Finding the pressure at which TiFe2BiO6 (R3) attains a target change in volume per atom

At what pressure does the change in volume per atom of TiFe2BiO6 (R3) come to −1.9 %, within 0.4 %? Calculations with PET-OMat-S in UPET provide the answer. I could run the calculations only at the following settings: 3, 6, 9 and 12 GPa.

At 12 GPa, the first calculation yielded −10.2 %. At the extreme setting used first, the result came out too low. This left settings on one side only, and the following run, at 9 GPa, gave −5.9 %. According to a linear estimate, the target lies at about 6.2 GPa. The run at 6 GPa, as close to this as the settings allow, gave −4.1 %. A linear estimate from the last two results puts the target near 2.3 GPa. I used the closest available setting, 3 GPa, which gave −2.1 %. With this value inside the tolerance, I ended the search, having made four runs.